## Crystals that contain cadmium screened for elastic constant C13

Among 12 crystals that contain cadmium, I searched for one with an elastic constant C13 of 108 GPa, within 3 GPa. The calculations used SevenNet-0 in SevenNet, one candidate per run. Each candidate's formation energy is known from earlier calculations, as follows:

| candidate | structure | formation energy (eV/atom) |
|---|---|---|
| Mg2Zn5CdO8 | R3m | -1.69 |
| ZnCd4O5 | R-3m | -1.08 |
| MgZrCdGeO6 | R3 | -2.24 |
| CdGeP2 | I-42d | -0.11 |
| Mg2ZnCdO4 | R-3m | -1.93 |
| HgCdSe2 | P3m1 | -0.42 |
| Cd3HgSe2S2 | P3m1 | -0.51 |
| Zn4CdO5 | R3m | -1.35 |
| CaLi4CdSn2 | R-3m | -0.42 |
| MgCdSi | I-4m2 | 0.25 |
| MgZn4CdO6 | R3 | -1.59 |
| CdSnS3 | R32 | -0.38 |

The choice was guided by earlier results for crystals that contain cadmium. In those, a higher formation energy mostly came with a lower elastic constant C13. The search began with Mg2ZnCdO4. That gives 100 GPa. Too low, so I picked MgZrCdGeO6, whose formation energy is lower at -2.24 eV/atom. Its result is 109 GPa. That settles it, after two runs in total.